The search looked for a work function of 4.582 eV, within 0.030 eV, among 10 films with (110) faces that contain copper. Each candidate was calculated in turn in VASP 6.6.1 at the PBEsol level. Below, each candidate is listed with its mean nearest-neighbour distance, taken from earlier calculations.

```
candidate       crystal structure                    film  mean nearest-neighbour distance (Å)
AlGaCuIr(110)                   –  8 Å, Ga at the surface                                2.536
Co2CuPt(110)                 Pmmm                   8.4 Å                                2.449
LuInCu2(110)              Heusler                   4.6 Å                                2.709
Ni2CuAg(110)                    –  8 Å, Cu at the surface                                2.450
AlCu2Ir(110)                    –  8 Å, Ir at the surface                                2.509
NiCu(110)               CsCl type                   5.9 Å                                2.391
CuAgO4(110)                  Imma                   4.1 Å                                1.783
Cu(110)                       fcc                   5.0 Å                                2.451
CuAu2(110)                      –  9 Å, Cu at the surface                                2.551
Fe3Ni5Cu2(110)                  –  9 Å, Cu at the surface                                2.433
```

For films with (110) faces that contain copper, earlier results indicated that the work function was mostly smaller where the mean nearest-neighbour distance was larger. This rule guided the search. The first candidate was AlCu2Ir(110), whose work function came out as 5.052 eV. A candidate with a larger mean nearest-neighbour distance was needed because the result was too high. CuAu2(110), with 2.551 Å, gave 4.575 eV. This crystal matched the target of 4.582 eV, and the search was ended after two runs.